Tuning the minimum direct gap of ZrHfSe4 (C2/m) by varying the number of layers

For ZrHfSe4 (C2/m), the number of layers was varied to bring the minimum direct gap to 0.893 eV, within 0.010 eV. Each run was a GLLB-SC calculation in GPAW 26.7.0. For the geometry, structures that had previously been relaxed with PBE+D3(BJ) were used. The only settings at which runs could be carried out were 1, 2, 3 and 4 layers.

The search began at 2 layers, with a result of 0.994 eV.

The value was above the target. Since one run could not show the direction, a second run was made at 4 layers, which gave 0.896 eV. This was within the tolerance of the target, so the search ended.